Which biaxial strain in the (001) plane gives ZrHf3Si4 (Pm) a mean nearest-neighbour distance of 2.55 Å, within 0.01 Å? Runs with PBE in CP2K settle it. Runs are possible only at the following settings: -2.4, -1.2, 0, +1.2 and +2.4 %.

First run: 0 %, result 2.60 Å. −1.2 % comes next, because stretching a crystal usually moves its atoms apart and the value so far is too high. It gives 2.57 Å. A straight line through the last two runs reaches the target at about −2.0 %. The nearest available setting is −2.4 %, which gives 2.55 Å. The result lies within the tolerance, so no further run is needed.

The runs, in the order in which they were carried out, are as follows.

```
strain (%)  mean nearest-neighbour distance (Å)
0                                          2.60
−1.2                                       2.57
−2.4                                       2.55
```